Question: at which biaxial strain in the (0001) plane does the density of WMoSi2C4 (P3m1) come to 7.05 g/cm³, within 0.01 g/cm³? I answer it with PET-OMAD-S calculations in UPET. I have no settings other than -1, -0.5, 0, +0.5 and +1 % to work with.

I begin with 0 % and get 6.96 g/cm³. So far the result is too low. I know that stretching a crystal usually lowers its density. That points to -1 %, and there I got 7.05 g/cm³. That is within the tolerance, so I stop here.